This section concerns the uniaxial strain along z needed for the pressure of PbSe (rock salt) to reach 0.3 GPa, within a tolerance of 0.1 GPa. I ran LDA calculations in the unnamed code at successive settings. Calculations can be carried out only at the following settings: -2.5, -2, -1.5, -1, -0.5, +0.5, +1, +1.5, +2, +2.5 and +3 %.

I began at +2.5 % and obtained -1.3 GPa.

It is known that stretching a crystal lowers the pressure in it. As my value so far was too low, I moved to +0.5 %, where the calculation gave -0.3 GPa.

The last two runs, joined by a straight line, point to about -0.70 %. At -0.5 %, the closest available setting, I obtained 0.3 GPa.

The result agrees with the target within the tolerance, and the search was complete after three runs.

The runs discussed so far are summarised below, in the order in which I made them.

```
strain (%)	pressure (GPa)
2.5	-1.3
0.5	-0.3
-0.5	0.3
```